The aim was to find the biaxial strain in the (0001) plane that brings the volume per atom of In2Ni3PBr (R3m) to 16.543 Å³, within a tolerance of 0.040 Å³, on the basis of PBEsol calculations carried out in CP2K 2026.2. Runs can be carried out only at -2, -1, 0, +1 and +2 %, with no intermediate settings.

The first run, at +2 %, gives 16.971 Å³.

It is known that stretching a crystal usually gives it more volume. As the value reached so far is too high, the search moves to the side this points to, where 0 % gives 16.545 Å³. The result lies close enough to 16.543 Å³ to fall within the tolerance, and no further runs are needed.